Crystals that contain selenium: matching a target band gap

Which of 13 crystals that contain selenium has a band gap of 1.549 eV, within 0.060 eV? Each candidate is calculated in turn. The calculations use SCAN in VASP. Before these calculations, the structures had been relaxed with r2SCAN.

The mean atomic mass of every candidate is already known. It is listed below.

```json
[
  {"candidate": "Rh3Pb2Se2 (R-3m)", "mean atomic mass (u)": 125.87},
  {"candidate": "SnSb2Te2Se2 (R-3m)", "mean atomic mass (u)": 110.77},
  {"candidate": "Bi2Se3 (Pnma)", "mean atomic mass (u)": 130.97},
  {"candidate": "HgPbSe2 (P-4m2)", "mean atomic mass (u)": 141.43},
  {"candidate": "Zn5HgSe2S4 (Cm)", "mean atomic mass (u)": 67.81},
  {"candidate": "TiSn3Se4S4 (Cm)", "mean atomic mass (u)": 70.68},
  {"candidate": "Zn2SnTe2Se (Cm)", "mean atomic mass (u)": 97.27},
  {"candidate": "Hg3Pb3Se4S2 (P4mm)", "mean atomic mass (u)": 133.61},
  {"candidate": "Zn3Te2Se (P3m1)", "mean atomic mass (u)": 88.39},
  {"candidate": "AlAuTeSe (P4mm)", "mean atomic mass (u)": 107.63},
  {"candidate": "Zn5TeSe2S2 (I-4m2)", "mean atomic mass (u)": 67.66},
  {"candidate": "Hg3SeS2 (Cm)", "mean atomic mass (u)": 124.14},
  {"candidate": "K2SeBr3Cl3 (R3m)", "mean atomic mass (u)": 55.91}
]
```

Earlier results for crystals that contain selenium show a trend. Those with a higher mean atomic mass mostly have a smaller band gap. This guides the choice. The rule applies only to crystals that contain selenium.

The search starts with Hg3Pb3Se4S2. The result is 0.000 eV.

Too low. The next pick is TiSn3Se4S4, whose mean atomic mass is lower, at 70.68 u. The result is 0.333 eV.

This lies below the target. The search moves to a lower mean atomic mass. The candidate is K2SeBr3Cl3 (55.91 u), and it gives 2.307 eV.

Drawn straight through the last two results, the line meets the target near 61.58 u in mean atomic mass. Zn5TeSe2S2 comes nearest of the rest, at 67.66 u. The value is 1.555 eV.

It matches the target of 1.549 eV. The search stops after four runs.